At which biaxial strain in the (10-10) plane does the density of ZnS (wurtzite) reach 3.953 g/cm³, within 0.007 g/cm³? We answer this with PBE calculations in VASP. The choice is restricted to the settings -1, 0, +1 and +2 %, since runs are possible at these values only.

At -1 %, the starting point, the result is 4.053 g/cm³.

It is well established that stretching a crystal usually lowers its density. With the current value too high, the sensible next choice is +1 %, and it yields 3.956 g/cm³. At +1 % the result of 3.956 g/cm³ is close enough to 3.953 g/cm³, so we stop here after two runs.